On the pressure required for a given volume per atom in WMoS4 (P-6m2)

The question addressed here is what pressure gives WMoS4 (P-6m2) a volume per atom of 16.04 Å³, allowing a deviation of 0.07 Å³. It is answered by calculations with PBE+D3(BJ) in VASP. Results can be obtained at 0, 1.5, 3 and 6 GPa, but not at intermediate or further settings.

Starting at 0 GPa, the calculation returns 17.34 Å³.

The result up to this point is too high. Given that pressure lowers the volume per atom, the setting 1.5 GPa is taken next, and it gives 16.90 Å³.

A linear estimate from the last two results places the target near 4.4 GPa, so the next run is made at 3 GPa, yielding 16.55 Å³.

The last two runs, joined by a straight line, point to approximately 5.2 GPa. At 6 GPa, the closest available setting, the value is 16.01 Å³.

The result is within the tolerance, so no further runs are needed. The search required four runs in total.